On the biaxial strain in the (100) plane required for a given mean nearest-neighbour distance of MgZr2PbS6 (Pmm2)

Which biaxial strain in the (100) plane brings the mean nearest-neighbour distance of MgZr2PbS6 (Pmm2) to 2.4321 Å, within 0.0004 Å? Calculations with PET-OMAD-S in UPET 0.3.1 can answer this. The available settings are limited to -1, -0.5, 0, +0.5 and +1 %, so the answer has to be taken from among these.

At 0 %, the calculation gives 2.4276 Å. Because stretching a crystal usually moves its atoms apart, and the current value is too low, the appropriate next step is +0.5 %. The run there gives 2.4296 Å. Linearly, the target would be reached at about +1.12 %. The nearest setting available is +1 %, and it yields 2.4322 Å. The result is within the tolerance, which ends the search after three runs.